Which of 10 crystals that contain indium has a minimum optical phonon frequency of 33.42 cm⁻¹, within 4.00 cm⁻¹? The minimum optical phonon frequency is calculated for one candidate at a time with PET-OMat-S in UPET 0.3.1. The following values of bulk modulus come from earlier calculations on the candidates.

```
candidate	structure	bulk modulus (GPa)
Ga2InN3	P3m1	144
GaIn5As3P3	P3m1	53
YSc6InN8	C2/m	184
InAuPd2	P4/mmm	136
ScAl2In3N6	P31m	142
Mn3In2Re3C2	Pmmm	152
InNi4Sb	P-6m2	144
Sc5Al2InN8	I-4m2	145
Al2In3Sb4As	R3m	42
Ga2InBSb4	Pmm2	50
```

Earlier results for crystals that contain indium show that those with a higher bulk modulus mostly have a higher minimum optical phonon frequency. This guides the choice of the next candidate.

We start with Mn3In2Re3C2. Its minimum optical phonon frequency comes out as 72.66 cm⁻¹.

The result lies above the target, which points to a lower bulk modulus. The next candidate is InAuPd2, with 136 GPa, and it gives 90.89 cm⁻¹.

The rule of thumb fails for InAuPd2, whose result moved away from the target. The bulk modulus is not all that counts, and further candidates are tried. Because the last result exceeds the target, GaIn5As3P3 is taken next for its lower bulk modulus of 53 GPa. Its result is 30.76 cm⁻¹.

This crystal is the one that was looked for, so the search ends here.